We look for the crystal among 15 crystals of space group P-4m2 that contain sulfur whose lattice parameter a is 4.06 Å, within 0.03 Å, and calculate the lattice parameter a of one candidate at a time with LDA in GPAW 26.7.0. The table below lists the mean atomic mass of each candidate, which is already known.

```
candidate,mean atomic mass (u)
Mg2SeS,40
ZnBeS2,35
ZrTiS4,45
CdHgS2,94
Hg2SeS,128
CdZnS2,60
Zn3HgS4,66
Cd2SeS,84
Mg3HgS4,50
Be2SeS,32
BeHgS2,68
MgHgS2,72
MgZnS2,38
HgSnS2,96
CuInS2,61
```

For crystals of space group P-4m2 that contain sulfur, earlier results link a higher mean atomic mass to a larger lattice parameter a in most cases, and the search relies on this link.

1. The search starts with CdHgS2, whose lattice parameter a comes out at 4.10 Å.
2. That is too high, so the next candidate has a lower mean atomic mass: Cd2SeS, at 84 u. It gives 4.15 Å.
3. Contrary to the rule of thumb, Cd2SeS takes the result further from the target. The mean atomic mass evidently does not decide everything, and we continue. Since the value is too high, the search moves to MgHgS2, whose mean atomic mass is lower at 72 u. Its result is 4.07 Å.

The search therefore ends with this crystal, after three runs.